At which biaxial strain in the (001) plane does the strain normal to the plane of Cu2O (Pn-3m) come to 1.361 %, within 0.300 %? We find out with PBEsol in VASP. Only a fixed set of settings is available: -1.5, -0.75, +0.75 and +1.5 %.

The first run, at +0.75 %, gives -1.340 %.

Physics points the way here: a crystal that is stretched in a plane usually gets thinner across it. With the value too low, we pick -1.5 %. The result is 2.657 %.

A straight line through the last two runs reaches the target at about -0.77 %. The nearest available setting is -0.75 %. It gives 1.337 %.

This lies within the tolerance of the target, so the search ends.